Finding the share of Ti replaced by Cr that gives TiN (rock salt) a chosen maximum atomic spin moment

For TiN (rock salt), we search for the share of Ti replaced by Cr that brings the maximum atomic spin moment to 2.47 μB, accepting any result within 0.01 μB. All runs use BEEF-vdW in VASP. Runs are available at 25, 50, 75 and 100 % and at no other settings.

Starting at 25 %, we get a result of 2.36 μB. With the starting setting at the edge of what is available and its result below the target, the search can only proceed in one direction. It moves to 50 %, where the calculation returns 2.47 μB. This is within the tolerance, so the search is complete.